**A search over strain along [0001] under uniaxial stress for a given mean nearest-neighbour distance in Sc2Al2InN5 (R-3m)**

The question is at which strain along [0001] under uniaxial stress the mean nearest-neighbour distance of Sc2Al2InN5 (R-3m) reaches 2.1859 Å, to within 0.0007 Å. We answer it by calculation with PBE in SIESTA. The calculations are limited to a fixed set of settings, namely -1, 0, +1 and +2 %, and no values in between are available.

At +2 %, the starting point, the result is 2.1905 Å. The value so far is too high. Since stretching a crystal usually moves its atoms apart, the next setting should lie on the side this indicates, and so we take +1 %, which gives 2.1858 Å. That meets the tolerance, and we can stop after two runs.